Among 14 crystals that contain titanium, one is sought whose minimum direct gap equals 2.74 eV to within 0.09 eV. Calculations with LDA in the unnamed code are made for a single candidate at a time.

Earlier calculations give the following values of mean nearest-neighbour distance for the candidates.

```
candidate	structure	mean nearest-neighbour distance (Å)
BaSrTiSnO6	Pmm2	2.092
Ba2SrCaTi4O12	I4/mmm	2.087
TiSi5N8	I-4	1.741
HfTiO4	F-43m	1.814
TiO2	I4_1/amd	1.911
Li8TiO6	P6_3cm	1.869
TiO2	rutile	1.928
TiO2	C2/m	1.836
Ba2HfTiO6	P4/mmm	2.147
LiTiPO5	Pnma	1.636
SrSc2TiO6	R32	1.943
LaTiAlPbO6	F-43m	2.049
BaTi2SnO7	Imma	1.997
Ba2HfTiO6	Fm-3m	2.147
```

For crystals that contain titanium, previous results indicate that the minimum direct gap is mostly smaller where the mean nearest-neighbour distance is larger, and the search makes use of this.

Ba2SrCaTi4O12 is taken first, and its minimum direct gap is 1.86 eV.

With the value below the target, a candidate with a smaller mean nearest-neighbour distance is needed, and TiO2 (rutile) (1.928 Å) gives 1.86 eV.

The value falls short of the target, so the next candidate should have a smaller mean nearest-neighbour distance. TiSi5N8, at 1.741 Å, gives 2.73 eV.

This crystal is therefore the one being looked for.